Among 14 films that contain tantalum, a crystal with an ionisation energy of 5.53 eV, within 0.10 eV, was sought. The ionisation energy was calculated for one candidate at a time with r2SCAN in VASP. The candidates and their band gaps, as obtained in earlier calculations, are as follows.

```json
[
  {"candidate": "TaNbO5(010)", "crystal structure": "P2_1/m", "film": "3.8 Å", "band gap (eV)": 3.187},
  {"candidate": "Sc2TaNbO8(001)", "crystal structure": "Immm", "film": "3.4 Å", "band gap (eV)": 2.570},
  {"candidate": "Ba2TaBiO6(010)", "crystal structure": "C2/m", "film": "6.1 Å", "band gap (eV)": 3.414},
  {"candidate": "TaTlS3(010)", "crystal structure": "Pnma", "film": "5.2 Å", "band gap (eV)": 1.537},
  {"candidate": "TaNbAsP(010)", "crystal structure": "Imm2", "film": "3.4 Å", "band gap (eV)": 0.169},
  {"candidate": "TaAgS3(110)", "crystal structure": "Cmcm", "film": "9.7 Å", "band gap (eV)": 0.477},
  {"candidate": "TaFeO4(001)", "crystal structure": "P2_1/c", "film": "7.6 Å", "band gap (eV)": 0.708},
  {"candidate": "Mg2TaN3(010)", "crystal structure": "C2/m", "film": "13.9 Å", "band gap (eV)": 0.514},
  {"candidate": "TaNO(001)", "crystal structure": "P2_1/c", "film": "7.7 Å", "band gap (eV)": 2.253},
  {"candidate": "LaTi2TaO8(100)", "crystal structure": "I-4m2", "film": "10.6 Å", "band gap (eV)": 3.134},
  {"candidate": "TaAlO4(100)", "crystal structure": "C2/m", "film": "17.4 Å", "band gap (eV)": 4.222},
  {"candidate": "Ta2O5(001)", "crystal structure": "C2/c", "film": "8.0 Å", "band gap (eV)": 3.420},
  {"candidate": "TaInO4(001)", "crystal structure": "P2/c", "film": "7.8 Å", "band gap (eV)": 3.172},
  {"candidate": "Ba2YTaO6(110)", "crystal structure": "Fm-3m", "film": "11.9 Å", "band gap (eV)": 2.849}
]
```

Earlier results for films that contain tantalum show that those with a larger band gap mostly have a higher ionisation energy. This trend guided the choice of candidates.

Starting with TaFeO4(001), the ionisation energy comes out as 6.15 eV.

The result is too high. The next candidate, TaNbAsP(010), has a smaller band gap (0.169 eV) and gives 5.04 eV.

The linear estimate from the last two results is a band gap of about 0.407 eV. The closest remaining candidate is TaAgS3(110), with 0.477 eV, and it yields 5.58 eV.

This crystal meets the criterion, and the search stops here.